One candidate at a time, r2SCAN calculations in VASP are used to find which of 17 crystals of space group R3m reaches a volume per atom of 19.625 Å³, to within 0.700 Å³.

Known mean atomic masses of the candidates:

\begin{tabular}{lr}
\hline
candidate & mean atomic mass (u) \\
\hline
ZnS & 49 \\
BN & 12 \\
CdGeAs2 & 84 \\
SiC & 20 \\
MgO & 20 \\
SiC3 & 16 \\
Ga2PN & 46 \\
AlBAs2 & 47 \\
Ga2AsN & 57 \\
MoS2 & 53 \\
AlN & 20 \\
PbTe & 167 \\
CaO & 28 \\
Ga2SbAs & 84 \\
PbS & 120 \\
CsMgBiO3 & 69 \\
GaInP2 & 62 \\
\hline
\end{tabular}

Previous results show that, for crystals of space group R3m, the mean atomic masses and volumes per atom mostly rise together: a higher mean atomic mass goes with a larger volume per atom. The choice was made accordingly.

The first candidate is Ga2SbAs. Its volume per atom comes out as 25.812 Å³. Too high. Next is ZnS, whose mean atomic mass is lower (49 u). Result: 19.555 Å³. This matches the target within the tolerance, and the search ends with this crystal.